### Share of Sb replaced by P and the volume per atom of GaInSb2 (P-4m2): locating a target value

We want the volume per atom of GaInSb2 (P-4m2) to be 24.93 Å³, within 0.50 Å³. The question is which share of Sb replaced by P gives this. Calculations with PET-MAD-S 1.6 in UPET answer it. A calculation is possible at 0, 25, 50, 75 and 100 %, but at no other setting.

The first run is at 50 %. It gives 26.96 Å³.

We are too high, but one run cannot show the way. The next run is at 100 %. It gives 22.87 Å³.

A linear estimate from the last two runs gives about 75 %. The nearest available setting is 75 %. There we get 24.86 Å³.

The target of 24.93 Å³ is reached within the tolerance. The search ends after three runs.